At which strain along [100] under uniaxial stress does the density of Ga2TeS2 (I4_1md) come to 4.31 g/cm³, within 0.01 g/cm³? The question is addressed by calculations with PET-OMAD-S, carried out in UPET. Calculations are available only at -3, -1.5, 0, +1.5 and +3 %, so the question can be answered only for these settings.

For the first run, at 0 %, the value obtained is 4.39 g/cm³. It is known that stretching a crystal usually lowers its density. With the current value too high, the search therefore continues at +1.5 %, where the result is 4.34 g/cm³.

A linear estimate based on the last two results gives about +2.4 %. At +3 %, the nearest available setting, the value is 4.31 g/cm³. Since the target of 4.31 g/cm³ is met within the tolerance, the search stops here.

The runs described above are listed below in the order in which they were carried out.

```
strain (%)	density (g/cm³)
0	4.39
1.5	4.34
3	4.31
```